The exercise asked at which biaxial strain in the (001) plane the volume per atom of KNbO3 (cubic perovskite) reached 13.50 Å³, within 0.02 Å³. Calculations with CHGNet 0.3.0 in the chgnet package were used to answer it. Only 0, +0.75, +1.5 and +2.25 % were open to calculation, so the answer had to be chosen from among these values.

The first run, at 0 %, gave 13.36 Å³. The result so far was too low. Since stretching a crystal usually gives it more volume, the next run used +1.5 %, which gave 13.67 Å³. According to a straight line through the two latest points, the target lay near +0.68 %. A run at +0.75 %, as close to this as possible, gave 13.51 Å³. With 13.51 Å³ at +0.75 %, the target of 13.50 Å³ was met after three runs.